Question: at which share of Cu replaced by Ag does the density of TaCu3Te2S2 (Cmm2) reach 5.70 g/cm³, within 0.02 g/cm³? Answered with PBE calculations in GPAW 26.7.0. The available settings are 0, 33.3, 66.7 and 100 %, and no runs can be made at other values.

Initial setting 100 % gives 5.52 g/cm³.
With the first run at one end of the range and its value too low, there is only one direction left to search. 33.3 % comes next and yields 5.82 g/cm³.
A straight line through the last two runs reaches the target at about 60 %. Nearest available setting: 66.7 %, giving 5.69 g/cm³.
This meets the target within the tolerance, and no further runs are needed.